## Adjusting thickness of a film with (001) faces to reach a chosen mean nearest-neighbour distance in NiSi (Pnma)

At which thickness of a film with (001) faces does the mean nearest-neighbour distance of NiSi (Pnma) come to 2.2288 Å, within 0.0020 Å? Calculations with r2SCAN, run in VASP, are used to settle this. Runs are possible only at the following settings: 5.5, 8.3, 11 and 13.8 Å.

A first calculation at 13.8 Å yields 2.2631 Å. With the starting setting at the edge of what is available and its result above the target, the search can only proceed in one direction. It moves to 8.3 Å, where the calculation returns 2.2596 Å. The last step moved the value in the right direction but not far enough, so the next run goes further, to 5.5 Å, and gives 2.2289 Å. The result is within the tolerance, so the workflow accepts it and stops the search.